We sought the biaxial strain in the (0001) plane at which the strain normal to the plane of LuGa2InO6 (R3) reaches -0.7 %, within 0.1 %, using PBEsol calculations in VASP. Only the settings -1.6, -0.8, +0.8 and +1.6 % are accessible in the present set of runs.

Starting from +1.6 %, we obtain -1.4 %.

At this stage the result was too low. It is known that a crystal that is stretched in a plane usually gets thinner across it, so +0.8 % was chosen next, giving -0.7 %.

The result agrees with the target of -0.7 % within the tolerance, so the search stopped here.